We sought, among 11 crystals of space group Pmmm, one with a Debye temperature of 826 K, within 10 K. The Debye temperature was calculated for one candidate at a time, using PET-OMat-S in UPET. As a starting point, the following table gives the volume per atom of each candidate from earlier calculations.

| candidate | volume per atom (Å³) |
|---|---|
| MnFeCo2Ni2Pt2 | 12.5 |
| MnCoNiPd | 12.5 |
| CuRh3 | 13.6 |
| Hf2TiNbSi4 | 16.6 |
| MnFe2Ni5Pd4 | 12.8 |
| FeNiPdPt | 13.6 |
| Ta3Si5 | 15.5 |
| NbCr3C4 | 9.4 |
| MnFeNiPd | 13.0 |
| Al4NiIr2Ru | 13.2 |
| Cr3FeC4 | 8.4 |

Guided by earlier results for crystals of space group Pmmm, candidates were chosen on the basis that a larger volume per atom mostly goes with a lower Debye temperature among them.

1. The first candidate, MnFeNiPd, gives a Debye temperature of 356 K.
2. Next, Cr3FeC4 was chosen for its smaller volume per atom of 8.4 Å³, since the previous value was too low. It yields 831 K.

The search among crystals stopped here, with the sought crystal identified after two runs.